Question: at which biaxial strain in the (010) plane does the minimum direct gap of Zn2Cd4Te5Se (Pmm2) reach 1.933 eV, within 0.010 eV? Calculations with PBE0@PBE in GPAW 26.7.0 answer it. All calculations use structures relaxed earlier with r2SCAN. Runs are possible only at the following settings: 0, +0.8, +1.6 and +2.4 %.

A first run at +0.8 % yields 2.031 eV.

The result exceeds the target. A second run, at +2.4 %, shows the direction and gives 1.839 eV.

Drawing a straight line through the last two results puts the target near +1.62 %. The run at +1.6 %, the nearest setting, gives 1.937 eV.

This lies within the tolerance of the target, so no further run is needed. Total: three runs.